For ScN (rock salt), we ask which strain along [110] under uniaxial stress gives a density of 4.394 g/cm³, with a tolerance of 0.007 g/cm³, and answer it with PBEsol runs in VASP. Runs can be performed at -2.4, -1.2, 0, +1.2 and +2.4 %, but not at any intermediate setting.

A first run at 0 % gives 4.377 g/cm³. Given that stretching a crystal usually lowers its density, we step from a result that is too low to -2.4 %. There we find 4.444 g/cm³. With the target between the values at -2.4 % and 0 %, we run at -1.2 % and get 4.410 g/cm³. No available setting meets the tolerance. The neighbours -1.2 % and 0 % bracket the target of 4.394 g/cm³, and -1.2 % comes closest at 4.410 g/cm³. Linear interpolation puts the target near -0.6 %.

The runs are gathered in the table that follows, in the order they were performed.

| strain (%) | density (g/cm³) |
|---|---|
| 0 | 4.377 |
| -2.4 | 4.444 |
| -1.2 | 4.410 |